Selection of a crystal from crystals of space group Cm that contain phosphorus by its formation energy

A formation energy of -0.4732 eV/atom, with a tolerance of 0.0100 eV/atom, is to be found among 11 crystals of space group Cm that contain phosphorus. Each candidate is calculated separately with PBE in VASP.

Earlier calculations provide volume per atom for all candidates, as summarised below.

```
candidate     volume per atom (Å³)
TiAlIn4As5P                 27.263
Ga4In4As3P5                 24.636
TaNbAs3P                    17.836
Al2Ga3SbAs3P                24.273
Al2Ga2PN3                   13.418
Al2B2PN3                     9.935
AlIn4SbAs5P                 28.644
AlB5P2N4                    10.833
GaIn3AsP3                   25.696
Al5Ga3As7P                  23.254
Al3GaAs3P                   22.877
```

Among crystals of space group Cm that contain phosphorus, volume per atom and formation energy mostly rise together according to earlier results. This trend was used to pick the next candidate.

Starting with Al2B2PN3, a value of -0.7567 eV/atom is found. To bring the result up, Al3GaAs3P was tried, having a larger volume per atom of 22.877 Å³. It gives -0.4766 eV/atom. The search therefore stops here, since this is the crystal that was sought.